## Selecting from films that contain selenium by ionisation energy

Among 10 films that contain selenium, a crystal with an ionisation energy of 5.886 eV, within 0.080 eV, is sought. Candidates are calculated one after another with PBE+D3(BJ), using CP2K. The mean nearest-neighbour distance of each candidate is known from earlier calculations and is listed below.

| candidate | crystal structure | film | mean nearest-neighbour distance (Å) |
|---|---|---|---|
| ZnCdTeSe(110) | – | 9 Å, Se at the surface | 2.553 |
| Ga2Se3(010) | Cc | 5.8 Å | 2.377 |
| CdSe(10-10) | wurtzite | 7.5 Å | 2.608 |
| Hg2TeSe(110) | Pmc2_1 | 11.6 Å | 2.691 |
| ZnCdSeS(11-20) | R3m | 4.1 Å | 2.362 |
| LaBiSe2O(101) | P4/nmm | 7.9 Å | 2.550 |
| BiSb3Te4Se2(010) | Cm | 4.2 Å | 2.736 |
| AlAgSeS(010) | Cc | 8.3 Å | 2.358 |
| Rb2Se(111) | antifluorite | 18.4 Å | 3.480 |
| RbLuSe2(11-20) | R-3m | 6.2 Å | 2.897 |

Among films that contain selenium, earlier results indicate that a larger mean nearest-neighbour distance mostly goes with a lower ionisation energy. The search uses this as a guide.

The search starts with Ga2Se3(010), for which the calculation gives 5.356 eV.

To bring the result up, a candidate with a smaller mean nearest-neighbour distance is needed. The next calculation is for AlAgSeS(010), with a mean nearest-neighbour distance of 2.358 Å, and gives 5.834 eV.

This lies within the tolerance, and the crystal is accordingly the one being looked for.